### Finding the thickness of a film with (11-20) faces that gives YH2Cl (P6/mmm) a target band gap

For YH2Cl (P6/mmm), we look for the thickness of a film with (11-20) faces giving a band gap of 3.2 eV, accepting results within 0.1 eV. The calculations use r2SCAN in VASP. Calculations can be carried out only at 3.8, 7.6, 11.4 and 15.2 Å, so any answer is restricted to these settings.

We start at 7.6 Å, which gives 2.3 eV. Since the value is too low and one run gives no sense of direction, 3.8 Å is tried next. The result is 3.3 eV. The result is close enough to 3.2 eV, and the search stops here after two runs.